## Screening crystals of space group Cmmm for a target maximum atomic spin moment

Which of 12 crystals of space group Cmmm has a maximum atomic spin moment of 0.5 μB, within 0.1 μB? Candidates are calculated one at a time with PBE in GPAW 26.7.0. Before these calculations, each structure was relaxed with PBEsol.

The density of states near the Fermi level of every candidate is known from earlier calculations and is listed below.

```
candidate	DOS within 0.2 eV of the Fermi level (states/eV per atom)
MnAg3	0.466
Ni3Cu	1.278
CoCu	0.963
TaCrS4	0.382
NbRuO4	0.673
Ni3Pd	1.575
Co2NiRu	1.377
TaCrTe4	0.562
TaCrSe4	0.420
Co3Pd	1.162
Co2NiCu	1.123
FePb3S4	0.447
```

Within crystals of space group Cmmm, candidates with a higher density of states near the Fermi level have mostly shown a smaller maximum atomic spin moment in earlier results, which directs the selection.

1. First, CoCu is calculated. Its maximum atomic spin moment is 1.6 μB.
2. This is too high, so the next candidate has a higher density of states near the Fermi level: Ni3Cu, with 1.278 states/eV per atom. It gives 0.5 μB.

This crystal is the match, found after two runs.